Question: at what biaxial strain in the (001) plane is the band gap of GeSnO4 (Cmmm) equal to 1.03 eV, within 0.01 eV? Method: PBEsol calculations with GPAW. Keep in mind that runs can be done at -1, 0, +1 and +2 % and nowhere in between.

Start with +2 %: the result is 0.75 eV. The first result, taken at an end of the range, was too low. That leaves settings on one side only, so we go on with +1 %, which yields 0.83 eV. From the last two runs, a linear estimate puts the target at about -1.5 %. At -1 %, the nearest available setting, the result is 1.03 eV. That is close enough to 1.03 eV, so we stop.